This section looks for the biaxial strain in the (110) plane that gives SrF2 (fluorite) a minimum direct gap of 7.158 eV, allowing a tolerance of 0.009 eV. The calculations were carried out with PBE in FLEUR MaX-R8.1. Before these calculations, the structures were relaxed using a different method, PBEsol. It should be said that runs could only be carried out at -2, -1, 0, +1 and +2 %, and no intermediate settings were considered.

Starting at 0 % gives a value of 7.133 eV. The result is too low, and a second point is needed to know which way to go. At +1 % the value is 7.047 eV. The change was in the wrong direction, so the next setting was -1 %, on the other side. The result is 7.161 eV. Since this is within the tolerance, the search stopped at this point, having taken three runs. Interpolation between the runs places exactly 7.158 eV at about -0.89 %.